Calculations with MACE-MPA-0, run in MACE 0.3.16, are used to find the pressure that brings the density of KGdIr2S6 (P4/mmm) to 6.44 g/cm³, allowing 0.02 g/cm³ either way. Only certain settings are open to the calculations here, namely 0, 1, 2 and 4 GPa.

The opening run is made at 0 GPa and returns 6.27 g/cm³. So far the value is too low. Since pressure raises the density, the next setting to try is 2 GPa, which gives 6.39 g/cm³.

The change was in the right direction, though too small. Pushing on to 4 GPa gives 6.51 g/cm³. No setting meets the target of 6.44 g/cm³. It lies between the values for the adjacent settings 2 GPa and 4 GPa, and both fall outside the tolerance. 2 GPa comes closest, with 6.39 g/cm³. A simple linear interpolation puts the crossing point at around 2.8 GPa.